Target: a substitution energy of 1.282 eV, within 0.100 eV. Candidates: 12 iodine-doped crystals. Method: HSE06 in the unnamed code, one candidate per run. Earlier calculations give the distance to the site's neighbours of each candidate:

```
candidate    crystal structure                     defect  mean distance to neighbours (Å)
TiSe                 NiAs type  I-doped, cell of 36 atoms                             2.81
GeSe2                    I-42d  I-doped, cell of 48 atoms                             2.69
Hf5Te4                    I4/m  I-doped, cell of 27 atoms                             2.97
Mg2GaCuSe4               I-42m  I-doped, cell of 40 atoms                             2.86
Zn5Be2Se3S4                R3m  I-doped, cell of 42 atoms                             2.78
V5S4                      I4/m  I-doped, cell of 27 atoms                             2.65
BaScCuSe3                 Cmcm  I-doped, cell of 36 atoms                             2.86
MgSe                  wurtzite  I-doped, cell of 72 atoms                             2.95
Mg2Zn2HgSe5              I-4m2  I-doped, cell of 50 atoms                             2.93
CuBSe2                   I-42d  I-doped, cell of 32 atoms                             2.44
CdSe                 rock salt  I-doped, cell of 32 atoms                             3.03
PdTe                 NiAs type  I-doped, cell of 32 atoms                             2.91
```

Earlier results for iodine-doped crystals show that a larger distance to the site's neighbours mostly goes with a lower substitution energy. This guides the choice. First, I-doped Zn5Be2Se3S4: the substitution energy is 3.171 eV. Since the value is too high, we try I-doped CdSe. Its distance to the site's neighbours of 3.03 Å is larger. The result is 0.272 eV. Linear estimate: a distance to the site's neighbours of about 2.94 Å. Nearest remaining candidate: I-doped Mg2Zn2HgSe5, at 2.93 Å. Result: 1.876 eV. The last two results suggest, by a linear estimate, a distance to the site's neighbours of about 2.97 Å. I-doped Hf5Te4 is closest among those left, at 2.97 Å. It yields 1.217 eV. The tolerance is met. The search is complete after four runs.